**Locating the biaxial strain in the (0001) plane at which WMoS4 (P-6m2) attains a target strain normal to the plane**

For WMoS4 (P-6m2), we seek the biaxial strain in the (0001) plane that yields a strain normal to the plane of 0.708 % to within 0.070 %, by means of PBE+D3(BJ) calculations in GPAW. The settings considered here are limited to -2, -1, +1 and +2 %.

At +2 %, the first run returns −0.644 %. The present value is too low. Because a crystal that is stretched in a plane usually gets thinner across it, the appropriate next setting is −1 %, and this yields 0.338 %. The last two runs, joined by a straight line, indicate a setting of about −2.1 %. The nearest available choice is −2 %, returning 0.683 %. The result agrees with 0.708 % to within the tolerance, so the search ends here, after three runs in total.